Among 13 crystals that contain indium, we look for one with a longitudinal speed of sound of 6.0 km/s, within 0.1 km/s, calculating each candidate separately with SevenNet-l3i5 in SevenNet 0.13.0.

The table lists the volume per atom of each candidate, taken from earlier calculations.

<table>
<tr><th>candidate</th><th>structure</th><th>volume per atom (Å³)</th></tr>
<tr><td>Al4In4Sb3AsP4</td><td>Cm</td><td>27.297</td></tr>
<tr><td>AlIn2SbAs2</td><td>Imm2</td><td>29.789</td></tr>
<tr><td>YInSi2O7</td><td>C2</td><td>12.864</td></tr>
<tr><td>InAlN2</td><td>P-4m2</td><td>13.097</td></tr>
<tr><td>Al5In</td><td>C2/m</td><td>18.527</td></tr>
<tr><td>AlIn6N7</td><td>C2/m</td><td>12.495</td></tr>
<tr><td>ScIn2Cu3O6</td><td>C2/m</td><td>13.809</td></tr>
<tr><td>Ca2In2O5</td><td>C2/c</td><td>14.193</td></tr>
<tr><td>Sc2GaInS6</td><td>Cm</td><td>22.314</td></tr>
<tr><td>Mn2InB2</td><td>Cmmm</td><td>10.729</td></tr>
<tr><td>Sc2GaInO6</td><td>R3</td><td>11.813</td></tr>
<tr><td>AlGaIn2O4</td><td>P-3m1</td><td>12.773</td></tr>
<tr><td>InS</td><td>rock salt</td><td>22.548</td></tr>
</table>

Among crystals that contain indium, a larger volume per atom mostly goes with a lower longitudinal speed of sound, according to earlier results. The search uses this to choose the next candidate.

The first candidate is ScIn2Cu3O6, and its longitudinal speed of sound comes out as 5.5 km/s. Too low. A smaller volume per atom should help, so Sc2GaInO6 (11.813 Å³) comes next and yields 7.1 km/s. Next comes InAlN2, whose volume per atom of 13.097 Å³ is closest to the linear estimate of 13.185 Å³. Its result is 6.9 km/s. No match was found. The expected volume per atom lies between 13.097 Å³ and 13.809 Å³, based on the results collected and on the rule that steered the search. None of the candidates not yet tried falls inside this interval. The one that came closest was ScIn2Cu3O6, with 5.5 km/s.